### Finding the pressure that gives MgPbSeS (R3m) a wanted volume per atom

This section searches for the pressure that brings the volume per atom of MgPbSeS (R3m) to 24.65 Å³, within 0.20 Å³. All runs use PET-MAD-S 1.6 in UPET. We can only run the calculations at 0, 2, 4 and 6 GPa.

We start at 0 GPa and obtain 27.73 Å³.

The current value is too high, and pressure lowers the volume per atom. The next setting is therefore 2 GPa. It returns 26.48 Å³.

The last two runs suggest, by a straight line, that the target lies at about 4.9 GPa. We therefore run at 4 GPa, the closest available choice, and get 25.48 Å³.

We fit a straight line to the last two runs and find the target at roughly 5.7 GPa. Running at 6 GPa, the nearest available setting, gives 24.64 Å³.

The search stops here, with four runs in total, because this value matches 24.65 Å³ closely enough.